Here we search among 13 films with (11-20) faces for an electron affinity of 1.874 eV. A result within 0.080 eV counts as a match. We calculate the candidates one after another with r2SCAN+rVV10 in VASP. The crystal structures used here were relaxed beforehand with a different method, PBEsol. Before we begin, it helps to look at the band gap of each candidate. The values come from earlier calculations and are shown below.

| candidate | crystal structure | film | band gap (eV) |
|---|---|---|---|
| GaInSbP(11-20) | P3m1 | 8.4 Å | 1.135 |
| Hg2TeSe(11-20) | R3m | 11.2 Å | 0.523 |
| Ca2SbCl(11-20) | P3m1 | 11.4 Å | 1.514 |
| ScAlN2(11-20) | P3m1 | 10.0 Å | 2.563 |
| CdHgS2(11-20) | P3m1 | 8.3 Å | 1.690 |
| AlGaInAs3(11-20) | P3m1 | 10.3 Å | 1.064 |
| Ge3Sn(11-20) | R3m | 6.3 Å, H-capped | 1.290 |
| KBiS2(11-20) | R-3m | 12.3 Å | 2.121 |
| HgTe(11-20) | wurtzite | 11.5 Å | 0.862 |
| In2SbP(11-20) | P3m1 | 4.4 Å | 1.802 |
| Ga2AsN(11-20) | P3m1 | 5.4 Å | 0.796 |
| AgBiS2(11-20) | R-3m | 8.0 Å | 1.007 |
| GeSnTeSe(11-20) | R3m | 8.3 Å | 0.731 |

When we choose among the candidates, a pattern from earlier results helps. In films with (11-20) faces, those with a larger band gap mostly have a smaller electron affinity.

The first candidate is Hg2TeSe(11-20). Its electron affinity comes out as 4.694 eV.

The result is above the target. Moving to a larger band gap leads to ScAlN2(11-20), whose band gap is 2.563 eV. The calculation gives 1.902 eV.

This matches the target of 1.874 eV, so this crystal is the one we were looking for. The search took two runs.